Adjusting biaxial strain in the (0001) plane to reach a chosen mean nearest-neighbour distance in GaInSbAs (P3m1)

Goal: a mean nearest-neighbour distance of 2.642 Å (tolerance 0.001 Å) for GaInSbAs (P3m1), by adjusting the biaxial strain in the (0001) plane. Method: PBE in the unnamed code. In this setup, runs are possible only at -0.75, 0, +0.75 and +1.5 %.

I started at 0 % and obtained 2.637 Å. So far the result is too low. It is known that stretching a crystal usually moves its atoms apart. On that basis I continued with +1.5 %, which gave 2.647 Å. The linear estimate from the two latest runs is +0.75 %. Taking the nearest setting, +0.75 %, I obtained 2.642 Å. At +0.75 % I obtained 2.642 Å, which meets the target. In total I needed three runs.